We determine, through calculations with PBE in GPAW 26.7.0, the strain along [100] under uniaxial stress at which the minimum direct gap of Y2ZrCdO6 (P2_1/c) equals 2.129 eV within 0.010 eV. Because the runs could be performed only at -3, -1.5, 0, +1.5 and +3 %, the search for the wanted value is restricted to these settings.

At 0 %, the initial run gives 2.018 eV.

Since the value is too low and one point gives no direction, we try −3 % next, which yields 2.162 eV.

The results at −3 % and 0 % enclose the target, so −1.5 %, between them, is tried next. It yields 2.089 eV.

The search ended without a match. The target of 2.129 eV lies between the results for −3 % and −1.5 %, which are adjacent among the available settings, yet both miss it by more than the tolerance. The nearest result is 2.162 eV, for −3 %, and linear interpolation places the target at about −2.3 %.